# Matching a chosen density among crystals of two elements: a worked exercise

There are 11 candidates, all of them crystals of two elements. We want one with a density of 11.064 g/cm³, accurate to 0.500 g/cm³. The calculations use PET-OMAD-S, run in UPET 0.3.1.

The table below gives the known mean atomic mass of every candidate.

```
candidate         mean atomic mass (u)
YPt5 (P6/mmm)                   177.38
Ge5Pb3 (Pm)                     123.09
Hf3C2 (P6_3/mmc)                111.90
Re2Pb (I4/mmm)                  193.21
PdSi (NiAs type)                 67.25
Al4Ni3 (C2/m)                    40.57
HfAs (rock salt)                126.71
IrW (Pmma)                      188.03
CO2 (P6_222)                     14.67
W7Mo (Pm-3)                     172.85
CdAs (Pbca)                      93.67
```

For crystals of two elements, earlier results link the mean atomic mass to the density. A higher mean atomic mass mostly comes with a higher density. The search follows this trend. We start with Re2Pb. The calculation gives 17.800 g/cm³. The result exceeds the target. The next candidate should have a lower mean atomic mass. We take HfAs, whose mean atomic mass is 126.71 u, and obtain 10.942 g/cm³. The tolerance is met. We have found the crystal after two runs.